Target: a mean nearest-neighbour distance of 1.822 Å for TiWO5 (I4mm), within 0.002 Å. The pressure is varied, and each run is calculated with r2SCAN in VASP. The available settings are limited to 0, 4, 8, 12 and 16 GPa.

Starting at 0 GPa, the result is 1.849 Å. The result so far is too high. The search continues on the side indicated by the fact that pressure usually brings the atoms closer together, with 4 GPa giving 1.836 Å. A straight line through the last two runs reaches the target at about 8.3 GPa. The nearest available setting, 8 GPa, gives 1.823 Å. The run at 8 GPa gives 1.823 Å and meets the target of 1.822 Å, after three runs.